Among 9 crystals that contain zinc, the search is for a crystal with a minimum optical phonon frequency of 56.28 cm⁻¹, allowing 3.00 cm⁻¹. Each candidate's minimum optical phonon frequency is computed in turn with PET-OMat-S in UPET. Previous calculations have established the bulk modulus of all the candidates, which are summarised in the table below.

```
candidate     structure  bulk modulus (GPa)
Mg2ZnCdO4          R-3m                 146
Zn2Hg4Te3Se3         Pm                  39
ZnCo3F8            P2/m                  97
ZnCd3Te2Se2        P3m1                  40
Zn4Si2GeSnN8         P1                 163
Zn4Hg2SeS5         P3m1                  58
TaMnZn             Ama2                 170
ZnPtSn8            C222                  46
Zn2HgTe3             P1                  37
```

In crystals that contain zinc, as earlier calculations show, a higher bulk modulus mostly coincides with a higher minimum optical phonon frequency. The search takes this tendency as its guide. The first calculation, for Zn4Hg2SeS5, yields 16.94 cm⁻¹. Since the value is too low, the next candidate should have a higher bulk modulus. Mg2ZnCdO4, with 146 GPa, gives 85.33 cm⁻¹. Linear estimation gives a bulk modulus of about 109 GPa for the target. Among the candidates left, ZnCo3F8 lies nearest at 97 GPa, and its result is 53.71 cm⁻¹. With this value close to 56.28 cm⁻¹, the search has found its crystal after three runs.